Candidates: 11 sheets that contain oxygen. The work function of each is calculated in turn with PBE+D3(BJ) in VASP until one reaches 5.122 eV within 0.100 eV. Candidate mean nearest-neighbour distances from earlier calculations are tabulated below.

| candidate | form | mean nearest-neighbour distance (Å) |
|---|---|---|
| TiClO | single layer | 2.133 |
| MoSO | 2 layers | 2.250 |
| CrCo3O8 | single layer | 1.878 |
| RuCl2O | 3 layers | 2.113 |
| VBrO | single layer | 2.137 |
| VOF | 2 layers | 1.965 |
| FeCoO4 | 2 layers | 1.876 |
| Sr2CuI2O2 | 3 layers | 2.564 |
| V2CO2 | 2 layers | 1.818 |
| CrNiO4 | single layer | 1.899 |
| TaNbO4 | 2 layers | 2.027 |

Guide for sheets that contain oxygen: a larger mean nearest-neighbour distance mostly means a smaller work function, according to earlier results. The search starts with VBrO, which gives 4.933 eV. Since the value falls short of the target, RuCl2O is chosen next for its smaller mean nearest-neighbour distance of 2.113 Å. Result: 5.698 eV. The last value is too high. Moving to a larger mean nearest-neighbour distance, the next candidate is TiClO, with 2.133 Å. It gives 5.138 eV. This crystal meets the target of 5.122 eV within tolerance. The search ends after three runs.